# Target volume per atom of KLaTiNbO6 (F-43m) and the strain along [111] under uniaxial stress that yields it

For KLaTiNbO6 (F-43m), we vary the strain along [111] under uniaxial stress until the volume per atom matches 12.287 Å³ within 0.006 Å³. All runs use PBEsol in VASP. The available settings are limited to -0.8, 0, +0.8 and +1.6 %.

We start at -0.8 % and obtain 12.255 Å³.

We know that stretching a crystal usually gives it more volume. As the present value is too low, the search continues with +0.8 % and obtains 12.332 Å³.

A straight line through the last two runs reaches the target at about -0.14 %. The nearest available setting is 0 %, which gives 12.291 Å³.

This satisfies the tolerance, and the search concludes.